Sr2HfTiO6 (Amm2): which biaxial strain in the (100) plane gives a minimum direct gap of 3.20 eV, to within 0.06 eV? Calculations with PBE in Quantum ESPRESSO should answer this. Possible settings for the runs: -3, -1.5, 0, +1.5 and +3 % only.

Starting at 0 % gives 3.32 eV. Too high so far, and one run does not show which way to move. Second run at -3 %: 2.66 eV. The target lies between the results at -3 % and 0 %, so next run at -1.5 %, between the two: 3.01 eV. Neither -1.5 % nor 0 % is within tolerance, though the target (3.20 eV) lies between their results and the two are neighbouring settings. The closer of the two is 0 %, with 3.32 eV. By straight-line interpolation the target would be reached near -0.6 %.

For reference, the full list of runs, in the sequence they were done:

```
strain (%)  minimum direct gap (eV)
0                              3.32
-3                             2.66
-1.5                           3.01
```